Among 8 crystals of two elements, one with a band gap of 4.58 eV ± 0.08 eV is to be found. HSE06@PBE calculations in GPAW 26.7.0 are made for one candidate at a time. The calculations were done on structures that had previously been relaxed with PBEsol. Known values of mean atomic mass for all candidates are given in the following table.

```
candidate     structure  mean atomic mass (u)
SiO2         P2_12_12_1                  20.0
Ge3N4             Fd-3m                  39.1
Nb2O5              C2/c                  38.0
AgCl           wurtzite                  71.7
K2S        antifluorite                  36.8
LiO            P6_3/mmc                  11.5
SnO2             C222_1                  50.2
K3Bi              Fm-3m                  81.6
```

Among crystals of two elements, a higher mean atomic mass has mostly been found together with a smaller band gap in earlier results. The choice of the next candidate was guided by this.

AgCl is calculated first, and its band gap comes out as 2.61 eV. Since the value is too low, a lower mean atomic mass is looked for. SnO2 (50.2 u) is chosen and gives 3.86 eV. The linear estimate from the last two results is a mean atomic mass of about 37.8 u. The remaining candidate nearest to that is Nb2O5, at 38.0 u, and it gave 4.56 eV. This crystal is therefore the one that was sought, and the search ends after three runs.